Runs with r2SCAN in VASP 6.6.1 determine the pressure at which LiHfTiBiO6 (F-43m) has a volume per atom of 11.874 Å³, within 0.030 Å³. Only the settings 0, 3, 6, 9 and 12 GPa are available for this search.

The first run, at 0 GPa, gives 12.405 Å³. The current value is too high. It is known that pressure lowers the volume per atom. This points the search to 3 GPa, and the run there gives 12.216 Å³.

A straight line through the last two runs reaches the target at about 8.4 GPa. The nearest available setting is 9 GPa, and it gives 11.882 Å³. With this result inside the tolerance, the search concludes after three runs.